Selection from crystals of space group Cm that contain nitrogen by effective hole mass

Among 11 crystals of space group Cm that contain nitrogen, a crystal with an effective hole mass of 0.26 mₑ within 0.06 mₑ is sought. The candidates are calculated one after another with PBEsol in VASP. Values of the band gap are available from earlier calculations for all candidates and are collected in the table below.

```
candidate	band gap (eV)
Al5B3N8	4.13
Sc2Al3InN6	1.67
Al2GaIn5N8	0.53
ZrGePb2N4	1.72
Y4Sc2GaInN8	0.71
Sc3Al2BN6	2.18
GaInBN3	1.25
Sc4AlGa3In2N10	0.91
Y3AlSi6N8O6	2.35
ScAl2GaIn2N6	1.60
MgSi2SnN4	0.82
```

Among crystals of space group Cm that contain nitrogen, a larger band gap has been found in earlier results to go mostly with a larger effective hole mass, and the selection was guided accordingly.

For ZrGePb2N4, the first crystal calculated, the effective hole mass comes out as 0.81 mₑ. This result is too high, so a crystal with a smaller band gap is taken next: Y4Sc2GaInN8, with a band gap of 0.71 eV. It gives 0.56 mₑ. The value is too high, and Al2GaIn5N8, having a smaller band gap of 0.53 eV, is therefore examined. It gives 0.27 mₑ. This crystal is therefore the one that was sought, and the search was concluded after three runs.